# Value of the biaxial strain in the (0001) plane for a chosen in-plane stress in Pd4Se3S5 (R3)

The in-plane stress of Pd4Se3S5 (R3) should reach 1.1 GPa, within 0.2 GPa. The biaxial strain in the (0001) plane needed for this is found from r2SCAN calculations in GPAW 26.7.0. Calculations are available only at the following settings: -1.6, -0.8, +0.8 and +1.6 %.

The run at −1.6 % comes first and gives −2.2 GPa. Because more stretching needs more tensile stress and the value so far is too low, +0.8 % is the setting to try next. It gives 1.0 GPa. This is within the tolerance, which ends the search after two runs.